This search covers 14 crystals of space group P4/mmm. The target is a longitudinal speed of sound of 5.5 km/s, within 0.2 km/s. AM05 calculations in SIESTA are run for one candidate at a time.

For each candidate, the mean nearest-neighbour distance is already available from earlier calculations. These values are collected in the following table.

| candidate | mean nearest-neighbour distance (Å) |
|---|---|
| RbMg4As2P | 2.790 |
| Ba2ScTaO6 | 2.164 |
| TaNbC2 | 2.219 |
| KGeI2Br | 3.075 |
| TaMoC2 | 2.193 |
| CsMg4As2P | 2.802 |
| Ba2ZrHfO6 | 2.256 |
| Ba2ZrSnO6 | 2.257 |
| ZrSF2 | 2.175 |
| HfSF2 | 2.149 |
| K2ICl | 3.412 |
| Pb2SeS | 3.028 |
| TiSF2 | 2.040 |
| MgZr2As3Cl | 2.635 |

For crystals of space group P4/mmm, earlier results link the mean nearest-neighbour distance and the longitudinal speed of sound. Where the mean nearest-neighbour distance is larger, the longitudinal speed of sound is mostly lower. This guides the selection.

The first candidate is Ba2ZrHfO6. Its longitudinal speed of sound comes out as 6.4 km/s.

The value is above the target. The next candidate needs a larger mean nearest-neighbour distance. Ba2ZrSnO6 has 2.257 Å and gives 6.4 km/s.

This is too high. A crystal with a larger mean nearest-neighbour distance is next: MgZr2As3Cl, with 2.635 Å. It gives 5.4 km/s.

This crystal meets the requirement. The search ends after three runs.